**Which of the crystals that contain aluminium has the required formation energy**

We seek, among 8 crystals that contain aluminium, a crystal whose formation energy is −0.441 eV/atom to within 0.020 eV/atom. Each candidate is calculated in turn using PET-OMat-S in UPET. For each candidate, the mean nearest-neighbour distance from earlier calculations is:

| candidate | structure | mean nearest-neighbour distance (Å) |
|---|---|---|
| Mg3Zn3Al4N8 | C2 | 1.9548 |
| Al3Ga2InAs5P | Cm | 2.4657 |
| Y6ScAlN8 | C2/m | 2.3573 |
| Al2GaIn2P5 | Imm2 | 2.4190 |
| AlNi | Pnma | 2.4548 |
| AlGaIn4P6 | Pm | 2.4659 |
| Ta2NbAl6 | C222 | 2.7249 |
| AlCu | P4/nmm | 2.5450 |

Among crystals that contain aluminium, a larger mean nearest-neighbour distance mostly goes with a higher formation energy, according to earlier results. The search uses this rule. Start with AlNi. The result is −0.562 eV/atom. The result falls short of the target. We therefore choose AlCu, whose mean nearest-neighbour distance is larger (2.5450 Å), and obtain −0.151 eV/atom. From the last two results, a linear estimate gives a mean nearest-neighbour distance of roughly 2.4814 Å. Among the candidates left, AlGaIn4P6 is nearest with 2.4659 Å. The result is −0.313 eV/atom. The value exceeds the target, so the choice moves to a smaller mean nearest-neighbour distance. Al3Ga2InAs5P (2.4657 Å) gives −0.390 eV/atom. The search stops here after four runs. The rule and the data collected up to this point place the mean nearest-neighbour distance of the wanted crystal between 2.4548 Å and 2.4657 Å, and none of the remaining candidates falls in that range. Of all results, Al3Ga2InAs5P's value of −0.390 eV/atom came closest.